For Re (hcp), we look for the biaxial strain in the (0001) plane at which the strain normal to the plane comes to -1.5 %, within 0.2 %. Each run is a calculation with PET-MAD-S 1.6 in UPET. Calculations are available only at the following settings: -2.4, -1.2, +1.2 and +2.4 %.

We start at +1.2 % and obtain -0.9 %. The value so far is too high. Since a crystal that is stretched in a plane usually gets thinner across it, the next setting should lie on the side this indicates, so we try +2.4 %. It gives -1.8 %. Neither +1.2 % nor +2.4 % reaches -1.5 % within the tolerance, although the target lies between their results and no setting lies between them. We therefore report +2.4 %, with -1.8 %, as the closest. Linear interpolation suggests the target would be met at about +2.0 %.